Reaching a chosen lattice parameter a in C (diamond) by adjusting share of C replaced by Si

For C (diamond), we search for the share of C replaced by Si that yields a lattice parameter a of 3.7646 Å, allowing a deviation of 0.0900 Å. Each trial is a calculation with MACE-MPA-0 in MACE. For this question we are restricted to runs at 0, 12.5, 50, 87.5 and 100 %.

The search opens with a run at 0 %, and the result is 3.5779 Å. An extreme setting was used for the first run, and the value it produced is too low. This leaves settings on one side only, and the natural next step is 12.5 %. That run gives 3.7948 Å.

That is within the tolerance around the target of 3.7646 Å, which brings the search to an end. An interpolation between the runs places the setting for exactly 3.7646 Å at about 10.8 %.